### Determination of the biaxial strain in the (001) plane that yields a prescribed mean nearest-neighbour distance in Ti2TaNbRu4 (P4/mmm)

A sequence of runs with PBEsol in GPAW is carried out to identify the biaxial strain in the (001) plane at which the mean nearest-neighbour distance of Ti2TaNbRu4 (P4/mmm) equals 2.676 Å within 0.001 Å. The settings considered here are restricted to 0, +0.8, +1.6 and +2.4 %.

The first run, at 0 %, yields 2.650 Å. It is known that stretching a crystal usually moves its atoms apart. With the current value too low, the calculation was therefore repeated at +1.6 %, which yielded 2.667 Å. From a straight line through the two most recent results, the target is expected at about +2.45 %. The run is made at +2.4 %, the nearest available setting, and gives 2.676 Å. With this value, the target of 2.676 Å is met within the tolerance, so the search was ended after three runs.